Out of 14 crystals of two elements, the search looks for one with an effective hole mass of 3.085 mₑ ± 0.100 mₑ. Each candidate is calculated in turn with rev-vdW-DF2 in VASP 6.6.1.

Values of minimum direct gap from earlier calculations are available for all candidates and are shown here.

| candidate | structure | minimum direct gap (eV) |
|---|---|---|
| Ge3Cl8 | P2_1/c | 1.59 |
| HgO | Pnma | 1.41 |
| PbO | Cmce | 1.82 |
| WSe2 | P6_3/mmc | 1.52 |
| Bi2O3 | Fd-3m | 2.46 |
| GeO | Pmn2_1 | 1.99 |
| HgS | Pnma | 1.71 |
| PbS | rock salt | 0.39 |
| SnO2 | P6_3mc | 1.52 |
| Ga2Se5 | C2/m | 1.37 |
| SI | Aea2 | 1.36 |
| SnS | Pnma | 0.94 |
| InSe | C2/m | 1.02 |
| B2S3 | R-3c | 1.21 |

Earlier results for crystals of two elements show that those with a larger minimum direct gap mostly have a larger effective hole mass. This guides the choice of the next candidate.

The search starts with InSe, which gives 0.240 mₑ. This result is too low. A crystal with a larger minimum direct gap is therefore next. This is Bi2O3, with a minimum direct gap of 2.46 eV. It gives 3.121 mₑ. This value lies within the tolerance, which identifies the crystal sought. The search stops after two runs.